Here the aim is to find, among 8 films that contain selenium, one with an ionisation energy of 5.035 eV, within 0.050 eV. The calculations use HSE06 in VASP 6.6.1 and cover one candidate at a time. All structures had first been relaxed with PBEsol.

The table below lists the band gap of each candidate. These values come from earlier calculations.

```
candidate          crystal structure    film  band gap (eV)
Sc2Sb2Te5Se(010)                  Cm   4.0 Å            1.6
Ge3TeSeS(11-20)                 P3m1   5.9 Å            0.9
ZnSe(110)                zinc blende  12.0 Å            2.9
ZnBe3Se2S2(11-20)                R3m   3.6 Å            4.7
CdHgSeS(11-20)                   R3m   6.4 Å            2.1
Sn2TeSe(11-20)                  R-3m   4.3 Å            1.5
ZnCdSe2(010)                      Cm   8.3 Å            2.8
ZrHfSe4(100)                   I-4m2  10.5 Å            1.2
```

Earlier work on films that contain selenium gives a rule. A larger band gap mostly means a higher ionisation energy. The search follows this rule. The search begins with ZnCdSe2(010), which gives 6.388 eV. Since this is too high, Ge3TeSeS(11-20) is chosen next. Its band gap, 0.9 eV, is smaller. It gives 4.875 eV. A straight line through the last two results puts the target at a band gap of about 1.1 eV. Of the candidates left, ZrHfSe4(100) comes nearest, at 1.2 eV. It gives 6.239 eV. The search ended without a match. From the results so far and the search rule, the wanted crystal should have a band gap between 0.9 eV and 1.2 eV. None of the untried candidates lies in that range. The closest result was that of Ge3TeSeS(11-20), with 4.875 eV.